This search examines 11 films with (10-10) faces for an ionisation energy of 4.78 eV, with a tolerance of 0.10 eV. Each candidate is calculated individually with PBE, using Quantum ESPRESSO 7.5. Prior to these calculations, all structures were relaxed with PBEsol. Earlier calculations provide the band gap for every candidate, as given in the following table.

| candidate | crystal structure | film | band gap (eV) |
|---|---|---|---|
| Pb3SeS2(10-10) | P-3m1 | 14.6 Å | 0.8 |
| SiGe(10-10) | wurtzite | 6.8 Å, H-capped | 1.1 |
| ScAl2N3(10-10) | – | 8 Å, Sc at the surface | 1.6 |
| LiAgCl2(10-10) | R-3m | 6.5 Å | 1.4 |
| Al2InN3(10-10) | – | 8 Å, In at the surface | 0.5 |
| GaP(10-10) | – | 10 Å, P at the surface | 1.4 |
| BeO(10-10) | wurtzite | 7.0 Å | 5.6 |
| BP(10-10) | wurtzite | 8.3 Å | 0.7 |
| SiO2(10-10) | – | 7 Å, O at the surface | 2.2 |
| AlF3(10-10) | R-3c | 7.1 Å | 6.1 |
| LiSbTe2(10-10) | P-3m1 | 14.8 Å | 0.8 |

In earlier results for films with (10-10) faces, the crystals with a larger band gap mostly also have a higher ionisation energy. The search makes use of this. Starting with LiSbTe2(10-10), one obtains an ionisation energy of 4.91 eV. Since the result is too high, the search moves to a smaller band gap. The candidate BP(10-10), whose band gap is 0.7 eV, gives 5.12 eV. Contrary to expectation, the result for BP(10-10) moves away from the target. Since the band gap does not account for everything, the search is continued. As the result exceeds the target, the next candidate should have a smaller band gap. Al2InN3(10-10), at 0.5 eV, is chosen and yields 4.72 eV. This crystal therefore meets the target of 4.78 eV, and the search concludes after three runs.